We vary the biaxial strain in the (100) plane for ScAlGa2O6 (Cm). The goal is a density of 4.735 g/cm³, within 0.006 g/cm³. The calculations use MACE-MPA-0 in MACE. Only a fixed set of settings is available. These are -1.5, -0.75, 0, +0.75 and +1.5 %.

At −0.75 %, the first run gives 4.796 g/cm³. Our value is too high. It is known that stretching a crystal usually lowers its density. This points to 0 % as the next setting. With 0 %, the value is 4.766 g/cm³.

A linear estimate from the last two runs points to about +0.77 %. We take the nearest setting, +0.75 %. The result is 4.731 g/cm³. The tolerance is met. The search took three runs in total.

Every run from this section appears in the following table. The rows follow the order of the runs.

| strain (%) | density (g/cm³) |
|---|---|
| −0.75 | 4.796 |
| 0 | 4.766 |
| 0.75 | 4.731 |